For Cd4Se3S (Pmm2), the question was at which share of Se replaced by Te its density would equal 5.64 g/cm³, to within 0.01 g/cm³. Runs with LDA in VASP were made to answer it. Runs could be performed only at 0, 33.3, 66.7 and 100 %.

Starting at 33.3 %, the first result was 5.73 g/cm³.

The value lay above the target, but one run did not indicate the direction of change. A second run at 0 % gave 5.64 g/cm³. That value was close enough to 5.64 g/cm³, and no further runs were made. In total the search took two runs.